# Tuning the maximum zone-centre phonon frequency without LO shift of SiGe (P-3m1) through the biaxial strain in the (0001) plane

The aim here is to find the biaxial strain in the (0001) plane at which SiGe (P-3m1) has a maximum zone-centre phonon frequency without LO shift of 464.1 cm⁻¹, to within 3.0 cm⁻¹, using Tersoff in LAMMPS. The choice is restricted to the settings 0, +1.5, +3 and +4.5 %, since runs are possible at these values only.

At 0 %, the starting point, the result is 506.6 cm⁻¹. With the first run already at an end of the range and its value too high, there was just one direction left to go. Moving that way to +3 % gave 465.0 cm⁻¹. The result falls within the tolerance, which completes the search in two runs.